# Finding a crystal with a chosen surface energy among films with (110) faces

Which of 12 films with (110) faces has a surface energy of 2.110 J/m², within 0.080 J/m²? We calculate the surface energy with rev-vdW-DF2 in CP2K 2026.2, one candidate at a time. Earlier calculations provide the mean nearest-neighbour distance of every candidate, as listed here.

```
candidate	crystal structure	film	mean nearest-neighbour distance (Å)
CaHg(110)	CsCl type	10.5 Å	3.230
TiNbGa2(110)	Pmmm	9.1 Å	2.739
W(110)	bcc	8.9 Å	2.684
YSc2In2N5(110)	C2/m	9.4 Å	2.156
CaCl2(110)	fluorite	9.4 Å	2.777
HfPdBi(110)	I4mm	11.9 Å	2.826
WSiGe(110)	I4mm	9.2 Å	2.557
MgO(110)	rock salt	7.4 Å	2.072
Hf2CN(110)	P4/mmm	9.1 Å	2.206
InP(110)	rock salt	7.8 Å	2.666
Ti2AlCu(110)	Pmmm	6.9 Å	2.648
HfTiN2(110)	P4/mmm	8.8 Å	2.110
```

When choosing among films with (110) faces, it helps that a larger mean nearest-neighbour distance has mostly gone with a lower surface energy in earlier results for such crystals. We let this guide the search.

We begin with CaCl2(110), which gives 0.409 J/m². The value lies below the target, so we turn to MgO(110), whose mean nearest-neighbour distance of 2.072 Å is smaller. It comes out at 2.600 J/m². Drawing a straight line through the last two results, we expect the target near a mean nearest-neighbour distance of 2.230 Å. The closest remaining candidate is Hf2CN(110), at 2.206 Å, which gives 1.948 J/m². From a straight line through the previous two results, the target should sit at a mean nearest-neighbour distance near 2.173 Å. The best match left is YSc2In2N5(110), whose mean nearest-neighbour distance is 2.156 Å, and it gives 2.120 J/m². This is the crystal that meets the target, found after four runs.